We seek the pressure for which the lattice parameter a of VGaPb2O6 (P4/mmm) equals 3.88 Å within 0.01 Å. The calculations are done with PBEsol using CP2K 2026.2. Only the settings 0, 4, 8 and 12 GPa were available for the runs.

The first run, at 0 GPa, gives 3.90 Å. The value obtained so far is too high. Since pressure usually shortens the lattice parameters, the search moves to 8 GPa. This run gives 3.85 Å. The last two runs suggest, on a straight line, a setting of about 3.2 GPa. The closest available choice is 4 GPa, which gives 3.87 Å. The result falls within the tolerance. In total, the search took three runs.